**Searching crystals that contain magnesium for a target band gap**

Which of 9 crystals that contain magnesium has a band gap of 2.88 eV, within 0.10 eV? The band gap is calculated with LDA in GPAW 26.7.0, one candidate at a time. Earlier calculations give the formation energy of each candidate:

<table>
<tr><th>candidate</th><th>structure</th><th>formation energy (eV/atom)</th></tr>
<tr><td>Mg4PbSe5</td><td>Imm2</td><td>-1.018</td></tr>
<tr><td>MgV2CdO7</td><td>C2</td><td>-2.526</td></tr>
<tr><td>MgTiO3</td><td>P4mm</td><td>-3.042</td></tr>
<tr><td>MgSnSeS</td><td>R3m</td><td>-0.893</td></tr>
<tr><td>MgSnO3</td><td>P4mm</td><td>-2.054</td></tr>
<tr><td>MgHgSe2</td><td>P-6m2</td><td>-0.633</td></tr>
<tr><td>Mg2CuO3</td><td>P-3m1</td><td>-2.171</td></tr>
<tr><td>Mg5CdO6</td><td>Cm</td><td>-2.589</td></tr>
<tr><td>Mg4TeSeS2</td><td>P3m1</td><td>-1.247</td></tr>
</table>

Earlier results for crystals that contain magnesium show that those with a higher formation energy mostly have a smaller band gap. This guides the choice of the next candidate.

1. We start with Mg4PbSe5 and obtain 1.39 eV.
2. The result is too low. With a lower formation energy of -2.171 eV/atom, Mg2CuO3 is next and gives 0.00 eV.
3. The rule of thumb fails for Mg2CuO3, whose result moved away from the target. The formation energy is therefore not the only thing that counts. As the value is too low, the search moved to a lower formation energy, taking MgTiO3 (-3.042 eV/atom). The outcome was 2.87 eV.

This is the crystal sought. It was found after three runs.